Target: a volume per atom of 24.82 Å³ (tolerance 0.04 Å³) for GaCuTeSe (I2_12_12_1), to be reached by adjusting the biaxial strain in the (001) plane. Method PET-MAD-S 1.6, code UPET 0.3.1. No settings other than 0, +1, +2 and +3 % can be run.

The first run, at +3 %, gives 25.12 Å³. The current value is too high. Since stretching a crystal usually gives it more volume, the next run uses +1 %, which gives 24.76 Å³. Since the results at +1 % and +3 % bracket the target, a run at +2 %, between them, comes next. It yields 24.94 Å³. The search ends without a match. Interpolating linearly between +1 % and +2 % puts 24.82 Å³ near +1.3 %, but no available setting lies there. +1 % comes closest, at 24.76 Å³.